Here I determine, with PBE calculations in Quantum ESPRESSO, the share of Cd replaced by Mg at which CdI2 (single layer) has a lattice parameter a of 4.30 Å within 0.01 Å. I could only run the calculations at 0, 25, 50, 75 and 100 %.

Starting at 100 %, I get 4.21 Å. The first run uses the setting at one end of the range and gives a value that is too low. Only settings on one side remain, so 75 % comes next. It gives 4.24 Å.

A linear estimate gives about 25 %. The nearest setting to that is 25 %, where the result is 4.30 Å. This is within the tolerance, so I stopped after three runs.